We look for the biaxial strain in the (0001) plane at which the minimum direct gap of CaZn2P2 (P-3m1) reaches 1.279 eV within 0.030 eV, and answer this with PBEsol+D3(BJ) calculations in GPAW. Calculations are possible at -2, -1, 0, +1 and +2 % and at no intermediate or further settings.

The first run, at 0 %, gives 1.109 eV. To find the direction from a value that is too low, we add a run at −2 %, which yields 1.411 eV. A straight line through the last two runs reaches the target at about −1.1 %. The nearest available setting is −1 %, and it gives 1.258 eV. This lies within the tolerance of the target, so the search ends.